**The strain along [11-20] under uniaxial stress that gives MgAl2C2 (P-3m1) a chosen volume per atom**

For MgAl2C2 (P-3m1), the volume per atom depends on strain along [11-20] under uniaxial stress. The aim is a value of 11.589 Å³, within 0.008 Å³. The calculations are done with PET-OMat-S in UPET 0.3.1. The settings at which a calculation may be performed are restricted to -1, 0, +1 and +2 %.

The search begins at 0 %. There the value is 11.540 Å³. So far the result was too low. It is known that stretching a crystal usually gives it more volume. That pointed to +1 % as the next setting. The run gave 11.588 Å³. This result is within the tolerance. In total the search used two runs.